We have 9 crystals of space group Imma and want one whose volume per atom is 17.4 Å³, plus or minus 0.4 Å³. One candidate at a time, we calculate it with SevenNet-l3i5 in SevenNet 0.13.0. For each candidate the mean atomic mass is already available, as listed below.

```
candidate  mean atomic mass (u)
HfPbO3                    86.74
MgZnPt                    94.92
TiVC2                     30.71
BaSrCl2F2                 55.64
BaYO3                     54.85
SrTiO3                    36.70
GaBiO3                    65.34
Sn4Se3S                   92.98
SrZrO3                    45.37
```

So for crystals of space group Imma, the earlier results suggest a rule: when the mean atomic mass is higher, the volume per atom is mostly larger too. We use that to pick candidates.

So we try SrZrO3 first, and the volume per atom is 14.4 Å³. The result is below the target, so we pick a crystal with a higher mean atomic mass, namely BaSrCl2F2 at 55.64 u, and get 22.5 Å³. A linear estimate from the last two results points to a mean atomic mass of roughly 49.17 u. So we take BaYO3, whose mean atomic mass is 54.85 u, and get 17.4 Å³. So this crystal is the match, and the search ends after three runs.